## Matching a target band gap within crystals of space group I4_1/a

Among 14 crystals of space group I4_1/a, we look for a band gap of 3.37 eV, within 0.10 eV, by computing one candidate at a time with PBEsol in Quantum ESPRESSO.

Earlier calculations provide the formation energy of each candidate, listed in the following table.

| candidate | formation energy (eV/atom) |
|---|---|
| CdNi2O4 | −0.89 |
| ScNbO4 | −3.14 |
| BiVO4 | −2.02 |
| TiSnO4 | −2.32 |
| NaIO4 | −0.73 |
| Na2Si2O5 | −2.52 |
| CaAu2O4 | −1.17 |
| ZrHfS4 | −1.42 |
| InAsO4 | −1.42 |
| LiIO4 | −0.72 |
| HfSiO4 | −3.23 |
| Li2Si2O5 | −2.61 |
| ZrHfO4 | −3.57 |
| CaMoO4 | −2.61 |

The choice of candidates follows a trend seen in earlier results for crystals of space group I4_1/a. In these, a higher formation energy usually comes with a smaller band gap.

We start with CaAu2O4 and obtain a band gap of 1.70 eV.

The result lies below the target, which points to TiSnO4 with its lower formation energy of −2.32 eV/atom. It yields 2.13 eV.

To bring the value up, we move to ScNbO4, which has a lower formation energy (−3.14 eV/atom). Its result is 3.36 eV.

This makes it the crystal sought, and the search stops here.